**Search over biaxial strain in the (10-10) plane for a wanted mean nearest-neighbour distance of Ti2MnNiO6 (R3)**

Which biaxial strain in the (10-10) plane gives Ti2MnNiO6 (R3) a mean nearest-neighbour distance of 1.9435 Å within 0.0010 Å? Runs with rigid-ion Morse in LAMMPS answer this. The available settings are limited to -3, -2, -1 and 0 %.

Run 1 at 0 %: 1.9546 Å.

The result is too high, and stretching a crystal usually moves its atoms apart. The search therefore continues with -1 %, giving 1.9442 Å. That matches 1.9435 Å within tolerance, and the search stops here, after two runs.